The strain normal to the plane of ZnCdTeSe (P3m1) as a function of biaxial strain in the (0001) plane, and where it hits the target

At which biaxial strain in the (0001) plane does the strain normal to the plane of ZnCdTeSe (P3m1) reach -0.35 %, within 0.07 %? We answer this with PBEsol calculations in VASP. The settings available for the runs are -1, -0.5, +0.5 and +1 %, and no others.

At -0.5 %, the first result is 0.35 %. Our value is too high, and a crystal that is stretched in a plane usually gets thinner across it. The search therefore moves to +0.5 %, where we get -0.35 %. This meets the target of -0.35 % within the tolerance. The search is complete.